# Which of the crystals of three elements has the wanted formation energy

There are 10 crystals of three elements to choose from. The target is a formation energy of −1.9914 eV/atom, with a tolerance of 0.1000 eV/atom. The candidates are calculated one after another with PBEsol in VASP 6.6.1.

Earlier calculations give the mean nearest-neighbour distance for every candidate. We collect them in the following table.

| candidate | structure | mean nearest-neighbour distance (Å) |
|---|---|---|
| La2CrO4 | I4/mmm | 2.079 |
| La2Ga8Co | P4/mmm | 2.792 |
| Nb2Co9Mo | R3m | 2.447 |
| Ni2CuIr | Pmmm | 2.538 |
| Ta3Nb3Sn2 | R32 | 2.706 |
| MgSc2O4 | spinel | 2.048 |
| CoPt3Si4 | P2_1/m | 2.357 |
| K4CdP2 | R-3m | 2.893 |
| TaNb5C6 | P-6m2 | 2.256 |
| MnInF3 | R3m | 2.202 |

Among crystals of three elements, a larger mean nearest-neighbour distance mostly goes with a higher formation energy. This is known from earlier results. It helps us choose the next candidate.

1. For the first run, I chose MgSc2O4. Its calculated formation energy is −3.3800 eV/atom.
2. This result is too low. So the next candidate should have a larger mean nearest-neighbour distance. I chose CoPt3Si4, with a mean nearest-neighbour distance of 2.357 Å. It gives −0.7342 eV/atom.
3. A linear estimate from the last two results gives a mean nearest-neighbour distance of about 2.210 Å. The closest remaining candidate is MnInF3, at 2.202 Å. Its result is −1.9859 eV/atom.

The result lies within the tolerance. This crystal is the answer, found after three runs.